Our task is to find the biaxial strain in its plane for which the electron affinity of SnSe (single layer) comes to 3.384 eV, allowing a deviation of 0.006 eV. The calculations are done with HSE06@PBE in GPAW. Before these calculations, the structures had been relaxed with another method, PBE. The calculations can only be run at the following settings: -0.75, 0, +0.75 and +1.5 %.

We begin at 0 % and obtain 3.306 eV.

This is too low, and a single run does not tell us which way to go. So we make a second run, at -0.75 %, which gives 3.260 eV.

A linear estimate from the last two runs puts the target at roughly +1.27 %. The nearest setting available is +1.5 %, and the run there yields 3.388 eV.

That is close enough to the target of 3.384 eV, and no further runs were needed. In total the search took three runs.